### Screening crystals that contain tantalum for a wanted value of density of states near the Fermi level

Here I look among 11 crystals that contain tantalum for one with a density of states near the Fermi level of 0.293 states/eV per atom within 0.020 states/eV per atom, calculating each candidate in turn with LAK in VASP 6.6.1. I start from the mean nearest-neighbour distances found in earlier calculations, listed here for each candidate.

| candidate | structure | mean nearest-neighbour distance (Å) |
|---|---|---|
| HfTa4C5 | C2/m | 2.2418 |
| TaMoC2 | P-3m1 | 2.2503 |
| Ta4CN3 | Cmmm | 2.1870 |
| TiTa3C4 | Cmmm | 2.2266 |
| TaMoCN | R3m | 2.1503 |
| Ta2NbMo3 | P4/mmm | 2.8288 |
| TaW6Mo | R-3m | 2.7464 |
| TaWSi2Ge2 | Cmmm | 2.6821 |
| TaRuW2 | F-43m | 2.7641 |
| Ta2VMo3 | P4/mmm | 2.7679 |
| TaAs | P-62m | 2.5456 |

In earlier results for crystals that contain tantalum, the density of states near the Fermi level is mostly higher when the mean nearest-neighbour distance is larger. This tells me which candidate to try.

My first choice is TaMoC2, which gives 0.585 states/eV per atom. The value is too high, so the next candidate is Ta4CN3, with a smaller mean nearest-neighbour distance of 2.1870 Å. It yields 0.306 states/eV per atom. The result is within the tolerance, so this is the crystal I wanted.